The task in this entry is to find the biaxial strain in the (001) plane at which the in-plane stress of Ti3Au (Pm-3n) comes to -7.03 GPa, with a tolerance of 0.60 GPa. I use PBEsol in VASP. Only the settings -2, -1, +1 and +2 % are open to calculation.

Beginning with +1 %, I get 2.98 GPa.

So far the result is too high. It is known that more stretching needs more tensile stress. This points me to -2 %, and that run gives -6.90 GPa. With this value inside the tolerance, the search is complete after two runs.